This report tracks a search: we vary the strain along [1-100] under uniaxial stress for SiGe (wurtzite) until its density reaches 3.869 g/cm³ within 0.005 g/cm³, calculating with PBE in the unnamed plane-wave code. At present the workflow accepts just the settings -2, -1, 0, +1 and +2 %.

We begin with a run at 0 %, which gives 3.815 g/cm³. The result so far is too low. Since stretching a crystal usually lowers its density, the search moves to -2 %, which gives 3.866 g/cm³. This is within the tolerance, so the search ends.